Among 10 crystals that contain manganese, which reaches a bulk modulus of 188 GPa to within 1 GPa? Calculations with LAMMPS 22 Jul 2025 at the MEAM level, one crystal at a time, decide it.

Earlier calculations give the volume per atom of each candidate:

```
candidate,volume per atom (Å³)
MnFe2Co2Ni7 (P2/m),11.252
Mn5Fe4Co6Ni (Fmmm),11.536
Mn3Co2Ni7 (P2/m),11.271
Mn2FeCo5 (I4/mmm),11.347
Mn3Co2Ni7 (Pmmm),11.275
MnCo3 (C2/m),11.209
Mn2FeCo (P4/mmm),11.683
MnFe2Co4Ni5 (Pmm2),11.234
MnFeNi2 (Pmmm),11.600
MnCoNi6 (Amm2),11.113
```

Earlier results show that, for crystals that contain manganese, the bulk modulus is mostly lower when the volume per atom is larger. This guides which candidate comes next. The search begins with MnFe2Co4Ni5, at 196 GPa. Since the value is too high, we pick Mn3Co2Ni7 (Pmmm) with its larger volume per atom (11.275 Å³) and obtain 179 GPa. A linear estimate from the last two results points to a volume per atom near 11.253 Å³, so we take MnFe2Co2Ni7 (11.252 Å³), the nearest remaining, and get 188 GPa. That is within tolerance. This crystal is the one looked for, and the search ends.